# Search among crystals of space group P4/mmm for a given transverse speed of sound

Of 15 crystals of space group P4/mmm, the one whose transverse speed of sound equals 4.22 km/s to within 0.09 km/s is to be identified. Calculations are done singly, with PBE using SIESTA 5.4.2.

The volume per atom of each candidate is known from earlier calculations and is listed below.

| candidate | volume per atom (Å³) |
|---|---|
| NiRu | 12.408 |
| MoSeO2 | 18.363 |
| SrCaAsBr | 30.079 |
| Li2MgSn | 19.535 |
| Li2MgBi | 21.478 |
| HfTiC2 | 11.532 |
| Mg2AsH | 16.881 |
| CaCuO2 | 12.185 |
| Sc2CN | 12.173 |
| TiAl6W | 15.493 |
| BaPdO2 | 16.492 |
| AgPt | 16.640 |
| Ca2AsH | 22.352 |
| K2AlF5 | 16.680 |
| Ba2SeS | 35.485 |

In earlier work on crystals of space group P4/mmm, crystals with a larger volume per atom have mostly shown a lower transverse speed of sound. The next candidate is chosen with this in mind.

Starting with Sc2CN, the result was 5.29 km/s. The result exceeds the target. The next candidate is therefore Li2MgSn, whose volume per atom is larger at 19.535 Å³. Its result was 2.52 km/s. Drawing a straight line through the previous two results pointed to a volume per atom of about 15.017 Å³. Among those left, TiAl6W (15.493 Å³) was closest. Its result was 4.18 km/s. The result matches the target of 4.22 km/s, so this is the crystal that was looked for. The search took three runs.